We search 8 crystals that contain gallium for an estimated Vickers hardness of 11.38 GPa, within 0.30 GPa, running PBE in VASP for one candidate at a time.

For each candidate, the bulk modulus from earlier calculations is listed here.

\begin{tabular}{lrr}
\hline
candidate & structure & bulk modulus (GPa) \\
\hline
Al5GaN6 & R3 & 190.72 \\
AlGaPN & R3m & 100.71 \\
Ga6PN5 & P31m & 145.17 \\
GaInN2 & P-4m2 & 142.03 \\
AlGaIn2N4 & P-42m & 148.76 \\
AlGa4P5 & Imm2 & 77.89 \\
Al2Ga2SbAs2P & Amm2 & 61.47 \\
Ga2InN3 & Imm2 & 151.27 \\
\hline
\end{tabular}

Earlier results for crystals that contain gallium show that those with a higher bulk modulus mostly have a higher estimated Vickers hardness. We use this to guide the choice.

The calculation for Al5GaN6, our first candidate, gives an estimated Vickers hardness of 17.84 GPa. The value is above the target. A lower bulk modulus is therefore sought, and AlGaPN (100.71 GPa) is calculated next, giving 6.87 GPa. A straight line through the last two results puts the target at a bulk modulus of about 137.72 GPa. Of the remaining candidates, GaInN2 comes closest, with 142.03 GPa, and gives 10.83 GPa. The linear estimate from the last two results points to a bulk modulus near 147.77 GPa. The nearest remaining crystal is AlGaIn2N4 (148.76 GPa), which gives 11.32 GPa. That matches the target within the tolerance. This crystal is the one we were looking for.